Which of 9 crystals that contain strontium has a Debye temperature of 127 K, within 8 K? We calculate the Debye temperature for one candidate at a time with PET-MAD-S 1.6 in UPET 0.3.1. Earlier calculations provide the mean nearest-neighbour distance for all candidates, as listed here.

```
candidate    structure  mean nearest-neighbour distance (Å)
Sr3CaMg8          P3m1                                 3.37
Sr4Al3InSn4       P3m1                                 2.98
SrLi4Se2Br2     P4/mmm                                 2.63
SrLaBi          I4/mmm                                 3.45
SrZnSi3           I4mm                                 2.65
SrTl2PbI6         C2/m                                 3.30
Sr2LiPt            R3m                                 2.89
SrLa              R-3m                                 3.88
Sr3PbF8           C2/m                                 2.51
```

The search relies on a rule for crystals that contain strontium. From earlier results, those with a larger mean nearest-neighbour distance mostly show a lower Debye temperature. The first candidate is Sr3CaMg8. Its Debye temperature comes out as 289 K. This is too high. So a crystal with a larger mean nearest-neighbour distance is next: SrLa, with 3.88 Å. It gives 129 K. The search is complete. This is the crystal it was looking for.